We seek the biaxial strain in the (001) plane at which Ba2HfTiO6 (P4/mmm) attains a minimum direct gap of 1.989 eV to within 0.002 eV, determining it through PBEsol calculations in GPAW. Only the settings -1.5, 0, +1.5 and +3 % are accessible to the calculations, which restricts the comparison to these points.

The search begins at 0 %, where the result is 1.984 eV. Being too low, the value calls for a second run to find the direction, and at +3 % this yields 1.902 eV. As the previous step moved away from the target, the search turns to the opposite side, at -1.5 %, where the result is 1.990 eV. This value is within the tolerance of the target, so no further runs were needed, and the search was complete after three runs.